Which biaxial strain in the (0001) plane gives Al2Cu (P-3m1) the strain normal to the plane we want?

The task is to find the biaxial strain in the (0001) plane at which Al2Cu (P-3m1) has a strain normal to the plane of −0.5 %, within 0.1 %, using PBEsol calculations in VASP 6.6.1. The calculations can only be run at a fixed set of settings: -2, -1, +1 and +2 %.

The first run, at −2 %, gives 1.0 %.
The result so far is too high, and physics points the way: a crystal that is stretched in a plane usually gets thinner across it. Moving accordingly to −1 % gives 0.5 %.
The last two points, joined by a straight line, suggest about +1.0 %. Taking the nearest setting, +1 %, the result is −0.5 %.
With that, the target of −0.5 % is met within the tolerance after three runs.

The table below lists every run described above, in the order in which it was made.

```
strain (%)	normal strain (%)
-2	1.0
-1	0.5
1	-0.5
```